Finding the biaxial strain in the (0001) plane that gives Ga3In9TeSe6S5 (P31m) a chosen minimum direct gap

We want to find the biaxial strain in the (0001) plane at which Ga3In9TeSe6S5 (P31m) has a minimum direct gap of 0.96 eV, give or take 0.03 eV. To find it, we run PBE+D3(BJ) calculations in GPAW 26.7.0. The available settings are limited to -3, -2, -1 and 0 %.

The first run, at 0 %, gives 0.58 eV.
The value from the first run, made at one end of the range of settings, is too low. The remaining candidates all lie on one side of it. Taking -2 % next, we get 0.95 eV.
This is close enough to the target, and no further runs are needed.